I search 13 crystals of three elements for an effective electron mass of 0.83 mₑ, allowing 0.04 mₑ. One candidate at a time, I compute the effective electron mass with revPBE in GPAW 26.7.0. The geometries come from a prior relaxation with PBE. The table below shows the band gap for every candidate, taken from earlier calculations.

```
candidate,band gap (eV)
CdSnF6 (R-3),3.982
CaLiAs (P-62m),1.318
BiSbSe3 (Cc),0.744
HfTiO4 (Pc),2.886
Cs4TeSe5 (Cm),0.836
TlClO4 (F-43m),4.714
HfGeO4 (P2_1/c),2.447
MgSiO3 (Ibam),4.513
Zn6TeSe5 (P3m1),0.503
Si2GeO6 (C222),4.637
HgSO4 (F-43m),1.435
SiCO4 (C2),6.321
SiGeS4 (P2_1),1.839
```

Earlier results for crystals of three elements show that those with a larger band gap mostly have a larger effective electron mass. I use this to choose the next candidate.

The first candidate is SiGeS4. Its effective electron mass is 1.23 mₑ.

Too high. I move to a smaller band gap and choose Zn6TeSe5 (0.503 eV), which gives 0.10 mₑ.

I draw a straight line through the last two results. It meets the target at a band gap near 1.366 eV, so I take CaLiAs, with 1.318 eV, and get 0.30 mₑ.

Since that falls short, I pick HgSO4, with the larger band gap of 1.435 eV. Its result is 0.81 mₑ.

That matches the target of 0.83 mₑ within the tolerance, so I stop here.